The question for AlGaCu2O4 (P-3m1) is at which biaxial strain in the (0001) plane its minimum optical phonon frequency reaches 60.96 cm⁻¹, within 0.40 cm⁻¹. I am answering it with MACE-MPA-0 calculations in MACE. My runs are restricted to 0, +1, +2 and +3 %.

I started at 0 %, which gives 62.42 cm⁻¹.
Since the first value, taken at one end of the available settings, was too high, the remaining candidates all lie on a single side. Next comes +1 %, and it gives 60.70 cm⁻¹.
This result lies within the tolerance, and I ended the search at this point.